The biaxial strain in the (0001) plane that gives Al3As2P (P3m1) a chosen strain normal to the plane

At which biaxial strain in the (0001) plane does the strain normal to the plane of Al3As2P (P3m1) reach 0.64 %? A deviation of 0.10 % is allowed. The runs use PBEsol in Quantum ESPRESSO. The settings at which a calculation may be performed are restricted to -2.4, -1.2, +1.2 and +2.4 %.

The first result is 1.36 %. It comes from the run at −2.4 %. So far the result was too high. It is known that a crystal that is stretched in a plane usually gets thinner across it. That pointed to −1.2 % as the next setting. The run gave 0.67 %. The target is 0.64 %, and this is within the tolerance. We stop here.